The aim is to find the strain along [110] under uniaxial stress that brings the volume per atom of InP (zinc blende) to 26.349 Å³ with a tolerance of 0.020 Å³. Calculations are carried out at the GFN1-xTB level in tblite. The search is restricted to the discrete settings -3, -2, -1 and 0 %.

Starting at 0 %, we obtain 26.662 Å³. The present value is too high. Because stretching a crystal usually gives it more volume, the appropriate next setting is −1 %, and this yields 26.566 Å³. A linear estimate from the two latest runs gives approximately −3.3 %. Running at the nearest available setting, −3 %, yields 26.358 Å³. As this matches 26.349 Å³ within the tolerance, the procedure is complete after three runs.